This study searches among 16 crystals with the zinc-blende structure for one with a band gap of 1.97 eV, to within 0.10 eV, calculating candidates one by one with HSEsol in VASP. Before these calculations, all structures were relaxed with PBE.

For all candidates, the mean atomic mass is known in advance, as shown below.

| candidate | mean atomic mass (u) |
|---|---|
| MgTe | 76.0 |
| InSb | 118.3 |
| CdS | 72.2 |
| HgTe | 164.1 |
| CuBr | 71.7 |
| SnC | 65.4 |
| AlAs | 51.0 |
| InBi | 161.9 |
| BeSe | 44.0 |
| AlSb | 74.4 |
| TiGe | 60.2 |
| ZnS | 48.7 |
| GaBi | 139.4 |
| GaP | 50.3 |
| HgSe | 139.8 |
| GaSb | 95.7 |

Previous work on crystals with the zinc-blende structure indicates that a higher mean atomic mass usually accompanies a smaller band gap. This relation helps decide which candidate to try next.

Starting with HgTe, we obtain 0.00 eV.

The result lies below the target, so the next choice is GaSb, with a lower mean atomic mass of 95.7 u. This gives 0.40 eV.

Since the last result is too low, BeSe is chosen next for its lower mean atomic mass of 44.0 u. The calculation gives 3.45 eV.

A straight line through the last two results puts the target at a mean atomic mass of about 69.1 u. Of the candidates left, CuBr (71.7 u) comes nearest, and it gave 2.01 eV.

This crystal meets the requirement, and the search is complete after four runs.